We searched among 15 films that contain nitrogen for one with an electron affinity of 2.8 eV, within 0.1 eV, calculating the electron affinity with SCAN in VASP 6.6.1 for one candidate at a time. All calculations were performed on structures that had previously been relaxed with PBE.

Values of the band gap for all candidates are available from earlier calculations and are listed below.

| candidate | crystal structure | film | band gap (eV) |
|---|---|---|---|
| InN(11-20) | – | 7 Å, In at the surface | 0.668 |
| Al2PN(11-20) | P3m1 | 3.5 Å | 2.950 |
| Ge3N4(0001) | P6_3/m | 7.8 Å | 0.915 |
| ZnCdBrN(11-20) | R3m | 3.5 Å | 0.517 |
| Cs2TeC2SN2(100) | – | 8 Å, Te at the surface | 4.093 |
| GaN(10-10) | wurtzite | 11.2 Å | 1.720 |
| Si3N4(0001) | P6_3/m | 4.4 Å | 1.454 |
| CdSiN2(11-20) | R3m | 9.5 Å | 0.491 |
| AlB2N3(100) | I-4m2 | 8.2 Å | 1.867 |
| MgSiN2(010) | Pna2_1 | 16.2 Å | 3.455 |
| GeSnN2(010) | Ima2 | 11.7 Å | 0.787 |
| YAl3N4(100) | C2/m | 19.8 Å | 1.393 |
| In2PN(11-20) | P3m1 | 9.7 Å | 0.439 |
| BN(11-20) | wurtzite | 10.2 Å | 4.544 |
| Sc3InN4(010) | P2_1/m | 8.1 Å | 0.926 |

Since earlier results for films that contain nitrogen show that a smaller electron affinity is mostly found where the band gap is larger, the search was directed accordingly. For the first candidate, AlB2N3(100), we obtain an electron affinity of 3.8 eV. The value exceeds the target, and we therefore selected MgSiN2(010), whose band gap of 3.455 eV is larger. Its calculation gives 2.3 eV. Going by a linear estimate through the last two results, the target lies at a band gap near 2.926 eV. Among the remaining crystals, Al2PN(11-20) is closest with 2.950 eV, and it gives 3.0 eV. With the aim of reaching 2.8 eV, the search was guided by a rule that, together with the values computed so far, narrows the band gap of the wanted crystal to between 2.950 eV and 3.455 eV. Since no candidate left untried has a band gap in this window, the search stops at this point. In three runs, the nearest value was 3.0 eV, found for Al2PN(11-20).